# Matching a wanted ionisation energy among films with (010) faces

Among 12 films with (010) faces, one is sought whose ionisation energy is 7.2 eV, within 0.1 eV. Each candidate is calculated in turn, using PBEsol in VASP.

Below, the band gap of each candidate is given. All values stem from earlier calculations.

```
candidate        crystal structure                     film  band gap (eV)
TaInO4(010)                   P2/c                    5.8 Å          2.845
MgSiP2(010)                 Pna2_1                    4.0 Å          1.653
AlIn2Sb2As(010)               Imm2                    6.6 Å          0.180
Ge2TeS(010)                     Cm                    8.0 Å          0.733
Si6As2N4O3(010)                  –   8 Å, As at the surface          0.814
NbAlO4(010)               P2_12_12                    9.9 Å          2.358
VNiTe4(010)                 P2_1/m                    3.6 Å          0.181
Al2GaInS6(010)                  Cm                    5.5 Å          1.863
BaSnS2(010)                      –  12 Å, Ba at the surface          1.737
AlInB2Sb4(010)                  Cm                    8.1 Å          0.311
AlB3PN3(010)                    Cm                    7.0 Å          0.858
Ga5SbAs2P2(010)                 Cm                    4.0 Å          1.524
```

Earlier results for films with (010) faces show that those with a larger band gap mostly have a higher ionisation energy. This guides the choice.

The first calculation is for VNiTe4(010). Its ionisation energy is 5.0 eV. The value is too low. So the search moves to a larger band gap. The next candidate is NbAlO4(010) (2.358 eV), which gives 6.6 eV. This lies below the target. A crystal with a larger band gap is tried next: TaInO4(010), at 2.845 eV. The result is 7.2 eV. The value is close enough to 7.2 eV. This crystal is therefore the answer.